### Looking through crystals that contain indium for the right band gap

Goal: find a crystal among 10 crystals that contain indium with a band gap of 3.6 eV ± 0.1 eV. Each candidate gets its own G0W0@PBE run in VASP. These runs start from structures that PBEsol had already relaxed.

Here is the known mean atomic mass for every candidate:

```
candidate             mean atomic mass (u)
Al4GaInP6 (C222)                      39.9
ScAlIn2O6 (P-6m2)                     39.8
Al2Ga3InN6 (P3m1)                     38.5
Ga3InO6 (Cm)                          42.0
AlInS3 (P6_3/mmc)                     47.6
ScGa2InO6 (P3m1)                      39.5
AlInAsP (I2_12_12_1)                  61.9
GaIn3P4 (P-43m)                       67.3
Ga3InP4 (P-43m)                       56.0
Al2InN3 (P-3m1)                       35.1
```

Earlier results for crystals that contain indium show that those with a higher mean atomic mass mostly have a smaller band gap. That guides which candidate to try.

Al2Ga3InN6 goes first and comes out at 1.9 eV. The result is below the target, so the next candidate should have a lower mean atomic mass. Al2InN3 has 35.1 u and comes out at 3.6 eV. This result fits, so this crystal is the answer and the search ends.